### How the pressure can be chosen to give SiO2 (I4/mmm) a set density

We now ask at which pressure the density of SiO2 (I4/mmm) reaches 2.001 g/cm³, to within 0.008 g/cm³, and we answer this with calculations using PBEsol in VASP. Here the choice is limited: a run can be performed at 0, 3, 6, 9 and 12 GPa, and at no other setting.

The search opens with a run at 12 GPa, which gives 2.045 g/cm³. To correct a value that is too high, we use the fact that pressure raises the density. It points to 9 GPa as the next setting, for which we find 2.006 g/cm³. Since this is within the tolerance of the target, the search ends at this point.